Out of 14 crystals that contain silicon, I looked for one with a mean nearest-neighbour distance of 1.7824 Å, within 0.0400 Å. Each candidate was calculated in turn using HSE06 in VASP 6.6.1. The table below gives the mean atomic mass of every candidate, which was known beforehand.

| candidate | structure | mean atomic mass (u) |
|---|---|---|
| ZrSiGeSnO8 | I-4m2 | 36.55 |
| Cu2SiSeS2 | Imm2 | 49.71 |
| TiSiO4 | P2_1 | 23.32 |
| SiSn | P-3m1 | 73.40 |
| CdAg2SiTe4 | I-4 | 108.33 |
| TiSi | CsCl type | 37.98 |
| Zn2SiSnP4 | I-4 | 50.18 |
| Mg2SiGeO6 | C2/m | 24.53 |
| SiSn3O8 | P3m1 | 42.68 |
| SnSiO4 | P321 | 35.13 |
| Cu2HgSiSe4 | I-42m | 83.96 |
| Mg2Si | antifluorite | 25.56 |
| SiO2 | P2_1 | 20.03 |
| SiGeO4 | I-4 | 27.45 |

In earlier results for crystals that contain silicon, the mean atomic mass and the mean nearest-neighbour distance mostly rise together, with a higher mean atomic mass going with a larger mean nearest-neighbour distance, and this guided the choice.

I began with SiSn, which gives 2.5327 Å. Since the result is too high, I moved to SiGeO4, whose mean atomic mass is lower at 27.45 u, and this gives 1.6361 Å. A linear estimate based on the last two results suggests a mean atomic mass of about 34.95 u. Of the remaining crystals, SnSiO4 (35.13 u) lies nearest to this, and its result is 1.7251 Å. Based on a straight line through the last two results, the mean atomic mass needed is about 40.07 u. The closest remaining candidate is TiSi (37.98 u), giving 2.6717 Å. The value is above the target, so the next candidate has a lower mean atomic mass. This is ZrSiGeSnO8 (36.55 u), which gives 1.7547 Å. This is close enough to 1.7824 Å to meet the tolerance, so this crystal is the one that was wanted.